Finding a crystal with a set maximum gap near the Fermi level among zinc-doped crystals

Among 12 zinc-doped crystals, we looked for a maximum gap near the Fermi level of 2.605 eV to within 0.090 eV, calculating one candidate at a time with PBEsol in VASP.

Each candidate's change in volume per atom had been calculated earlier. These values are given below.

```
candidate   crystal structure                                                               defect  change in volume (%)
In2O3                    R-3c                                           Zn-doped, cell of 30 atoms                 −1.40
MgAlGaO4                 Imma                                           Zn-doped, cell of 28 atoms                 −0.10
GaP                     I-4m2  Zn-doped, +2.4% biaxial strain in the (001) plane, cell of 32 atoms                 −0.32
LiAl4Cu3O8                 C2                                           Zn-doped, cell of 32 atoms                  0.36
Tl2SiF6                 Fm-3m                                           Zn-doped, cell of 36 atoms                  0.99
Li2TaNbO6                  R3                                           Zn-doped, cell of 40 atoms                  0.98
GaIn3O6                    R3                                           Zn-doped, cell of 40 atoms                 −0.94
YAlN2                    R-3m                                           Zn-doped, cell of 28 atoms                 −2.53
Al2GaInN4                P3m1                                           Zn-doped, cell of 32 atoms                  0.19
Al2GaIn3N6               P3m1                                           Zn-doped, cell of 36 atoms                 −2.09
Al3Ga2InN6               P3m1                                           Zn-doped, cell of 36 atoms                  0.61
Sc2InN3                  Amm2                                           Zn-doped, cell of 24 atoms                 −1.91
```

We used a trend from earlier results for zinc-doped crystals: those with a larger change in volume per atom mostly have a larger maximum gap near the Fermi level.

For Zn-doped In2O3, the first candidate, the result was 0.980 eV. This was too low, so a crystal with a larger change in volume per atom came next: Zn-doped Al3Ga2InN6, whose change in volume per atom is 0.61 %. It gave 1.309 eV. Since the result was too low, we chose Zn-doped Tl2SiF6, with a larger change in volume per atom (0.99 %). Its result was 2.625 eV. This crystal met 2.605 eV, which ended the search after three runs.